# Which of the films with (101) faces has the wanted work function?

The goal is a work function of 3.20 eV, within 0.08 eV. The candidates are 12 films with (101) faces. We calculate them one after the other with r2SCAN, using the unnamed code.

We already know the mean nearest-neighbour distance of every candidate from earlier calculations:

| candidate | crystal structure | film | mean nearest-neighbour distance (Å) |
|---|---|---|---|
| Th3Si2(101) | P4/mbm | 7.3 Å | 2.80 |
| Zr2Al(101) | I4/mcm | 12.7 Å | 2.82 |
| Zr2Rh(101) | I4/mcm | 8.4 Å | 2.65 |
| Hf3Si2(101) | P4/mbm | 6.4 Å | 2.60 |
| Ti2Pd(101) | I4/mmm | 5.9 Å | 2.68 |
| ZnAuPd2(101) | – | 9 Å, Au at the surface | 2.58 |
| ThBiSe(101) | P4/nmm | 11.6 Å | 3.04 |
| Ti4AlRu5(101) | P4/mmm | 11.9 Å | 2.52 |
| Ta10Ni2Si3(101) | – | 10 Å, Ni at the surface | 2.55 |
| V8Pt(101) | I4/mmm | 8.6 Å | 2.46 |
| Th2Ag(101) | I4/mcm | 4.5 Å | 3.08 |
| CoIrSi4(101) | P4/mmm | 12.8 Å | 2.29 |

We use a trend from earlier results. In films with (101) faces, a larger mean nearest-neighbour distance usually comes with a smaller work function. Candidate 1 is Ta10Ni2Si3(101). We get a work function of 4.34 eV. The result is too high, so we go to a larger mean nearest-neighbour distance. The next candidate is ThBiSe(101) (mean nearest-neighbour distance 3.04 Å). We get 3.94 eV. Too high. We move to a larger mean nearest-neighbour distance and choose Th2Ag(101), whose mean nearest-neighbour distance is 3.08 Å. The result is 3.23 eV. This is the crystal we were looking for.